Finding the biaxial strain in the (0001) plane that gives MoS2 (P6_3/mmc) a chosen minimum direct gap

The aim is to find the biaxial strain in the (0001) plane at which the minimum direct gap of MoS2 (P6_3/mmc) reaches 1.338 eV, within 0.020 eV. Calculations with PBE+D3(BJ) in GPAW answer this. The available runs cover the settings 0, +1.2, +2.4 and +3.6 %. No other setting can be run.

At +2.4 %, the result is 1.441 eV. This value is too high. A single run does not show which way to go, so a second run is made at +1.2 %. It gives 1.558 eV. A linear estimate from the last two results points to about +3.5 %. The run at +3.6 %, the closest available setting, gives 1.334 eV. The result meets the target of 1.338 eV within the tolerance. No further run is needed, and the search ends after three runs.